Among 10 crystals of space group R3m, a crystal with a Young's modulus within 3.0 GPa of 96.3 GPa is sought. Each candidate is calculated in turn with MACE-MPA-0+D3(BJ), using MACE 0.3.16.

Values of the formation energy for all candidates were available from earlier calculations and are collected below.

```
candidate     formation energy (eV/atom)
NbAg3Te3Se                       -0.1789
Bi3Sb5                           -0.0020
CuSiAsS                          -0.3084
CuSiPS                           -0.3762
Zn3Be2Se2S3                      -0.8067
CuSiSbS                          -0.1696
Al2SeS                           -0.7670
Bi2Te2Se                         -0.3027
In3TlCdAs4Se                     -0.1857
Y2ScInN4                         -1.3966
```

For crystals of space group R3m, earlier results indicate that the Young's modulus is mostly lower where the formation energy is higher. The choice of candidates follows this.

The search begins with CuSiSbS. Its Young's modulus is 66.3 GPa.

This is too low, so a crystal with a lower formation energy is next: CuSiPS, with a formation energy of -0.3762 eV/atom. It gives 74.2 GPa.

From a straight line through the two latest results, the target corresponds to a formation energy of roughly -0.9542 eV/atom. Among the remaining crystals, Zn3Be2Se2S3 (-0.8067 eV/atom) is closest. Its result is 90.7 GPa.

Being below the target, this calls for a lower formation energy. Y2ScInN4, at -1.3966 eV/atom, gives 272.6 GPa.

After four runs, the search was closed without finding the sought crystal. The results indicate that a match requires formation energy from -1.3966 eV/atom to -0.8067 eV/atom. None of the candidates not yet computed lies within these bounds. The best result was 90.7 GPa, obtained for Zn3Be2Se2S3.